Among 13 films that contain selenium, one is wanted with an ionisation energy of 5.261 eV, give or take 0.060 eV. The ionisation energy comes from HSEsol calculations in VASP, run for one candidate at a time. All calculations start from structures that had already been relaxed with PBE. From earlier calculations, the candidates have the following values of band gap.

| candidate | crystal structure | film | band gap (eV) |
|---|---|---|---|
| SnPb4SeS4(100) | I4mm | 4.3 Å | 2.22 |
| Ge2SnTeSe2(11-20) | P3m1 | 8.3 Å | 1.18 |
| HgCdSe2(11-20) | P3m1 | 4.4 Å | 2.51 |
| Cd2SeS(11-20) | P3m1 | 8.6 Å | 2.54 |
| Cd2TeSe(11-20) | P3m1 | 6.8 Å | 2.41 |
| GaCuSe2(110) | I-42d | 12.0 Å | 1.75 |
| CdSe(110) | zinc blende | 4.4 Å | 2.74 |
| NaCrSe2(11-20) | R-3m | 7.6 Å | 0.99 |
| SnPb2SeS2(11-20) | P3m1 | 8.5 Å | 1.58 |
| MgZnSeS(11-20) | P3m1 | 6.1 Å | 3.62 |
| Sb2Te2Se(010) | Cm | 8.4 Å | 1.39 |
| GeSn2Te2Se(11-20) | P3m1 | 6.5 Å | 0.93 |
| Hg2SeS(11-20) | P3m1 | 4.3 Å | 2.24 |

For films that contain selenium, earlier results point to a simple pattern: the band gap and the ionisation energy tend to rise together. A larger band gap mostly means a higher ionisation energy, and the choice follows from that.

The first crystal calculated is GeSn2Te2Se(11-20). Its ionisation energy is 5.086 eV.

To bring the value up, a crystal with a larger band gap is needed. NaCrSe2(11-20), with a band gap of 0.99 eV, gives 5.099 eV.

Since the result is below the target, a crystal with a larger band gap comes next. Ge2SnTeSe2(11-20), at 1.18 eV, gives 5.255 eV.

That is close enough to 5.261 eV, which makes this the crystal the search was after.